Matching a target shear modulus within crystals of space group I4/mmm

Goal: among 12 crystals of space group I4/mmm, find one whose shear modulus is 52.48 GPa, allowing 5.00 GPa either way. We run PBEsol in VASP 6.6.1 for one candidate at a time. Earlier calculations give the mean nearest-neighbour distance for each candidate:

| candidate | mean nearest-neighbour distance (Å) |
|---|---|
| K2Na2Br2O | 2.4901 |
| Ti2Ta3 | 2.8010 |
| FeSiGe | 2.3654 |
| Na3Sb | 3.2195 |
| YSc2N3 | 2.2146 |
| Y2InN3 | 2.3586 |
| ScZn2 | 2.7116 |
| Sc3AlN4 | 2.1472 |
| BaPd2P2 | 2.5887 |
| CaRh2P2 | 2.4497 |
| Na3P | 2.9919 |
| Ca4Bi2O | 2.6855 |

In earlier results for crystals of space group I4/mmm, the crystals with a lower shear modulus were mostly the ones with a larger mean nearest-neighbour distance, so we use the mean nearest-neighbour distance to guide the search.

1. Starting with Ca4Bi2O, we get 31.45 GPa.
2. The result is below the target, so we move to a smaller mean nearest-neighbour distance and try BaPd2P2, at 2.5887 Å. It gives 51.79 GPa.

This crystal meets the target of 52.48 GPa within the tolerance, and the search ends.